## The volume per atom of NbWTeS3 (Pmm2) as a function of strain along [001] under uniaxial stress

For NbWTeS3 (Pmm2), the strain along [001] under uniaxial stress is sought at which the volume per atom equals 19.70 Å³ to within 0.01 Å³. The calculations employ PBE+D3(BJ) and were run in GPAW. The available settings are limited to 0, +0.8, +1.6 and +2.4 %, and calculations at intermediate values are not possible.

The initial run was made at 0 % and produced 19.60 Å³. The value obtained so far is too low. Since stretching a crystal usually gives it more volume, the next run was made at +0.8 %, which gives 19.67 Å³. The direction of the last step was correct, but its size was not sufficient. Proceeding further to +1.6 % gave 19.74 Å³. No setting was found. The settings +0.8 % and +1.6 % are neighbours, and their results enclose the target of 19.70 Å³, but each lies outside the tolerance. The result of +0.8 %, 19.67 Å³, is the closer one. By linear interpolation, the target corresponds to approximately +1.14 %.